**Log: volume per atom of MgCd5S6 (Cm) as a function of biaxial strain in the (010) plane**

I want to find the biaxial strain in the (010) plane at which the volume per atom of MgCd5S6 (Cm) reaches 24.07 Å³, within 0.05 Å³, using PET-MAD-S 1.6+D3(BJ) calculations in UPET. My runs have to be done at one of -3.6, -2.4, -1.2 and 0 %.

Starting at 0 %, I get 24.49 Å³. So far the result is too high. I know that stretching a crystal usually gives it more volume, so the next setting to try was -2.4 %. It gave 23.96 Å³. Target bracketed by -2.4 % and 0 %. Next run at -1.2 %, in between: 24.23 Å³. I have to stop without a match. The target of 24.07 Å³ falls between the results for -2.4 % and -1.2 %, and no setting lies between those two. Neither result is close enough. -2.4 % comes nearest, at 23.96 Å³. Interpolating linearly, the target would be reached at about -1.9 %.